The candidates are 12 crystals of space group P-3m1 that contain selenium. The goal is a volume per atom of 22.575 Å³, within 0.200 Å³. Each candidate is calculated separately with PET-OMAD-S in UPET. The following table lists the mean atomic mass of the candidates, which is already known.

```
candidate  mean atomic mass (u)
Y2SeO2                     57.8
GePb2Se3                  120.7
Pb6SeS5                   123.5
ZnCd5Se6                   91.8
ZnSn2Se3                   90.0
Sn6SeS5                    79.3
BeCd5Se6                   87.1
ScAgSe2                    77.7
ZrHf2Se6                  102.4
Ca2MgSe3                   56.9
La2SeO2                    77.8
Hg3Te2Se                  156.0
```

Earlier results cover crystals of space group P-3m1 that contain selenium. They show that a higher mean atomic mass mostly comes with a larger volume per atom. The workflow uses this to pick candidates.

ZnCd5Se6 is calculated first. It gives 21.634 Å³. The target is higher than this result. The next choice is ZrHf2Se6, whose mean atomic mass is higher, at 102.4 u. It gives 22.556 Å³. This crystal is the one that was looked for. The search ends here.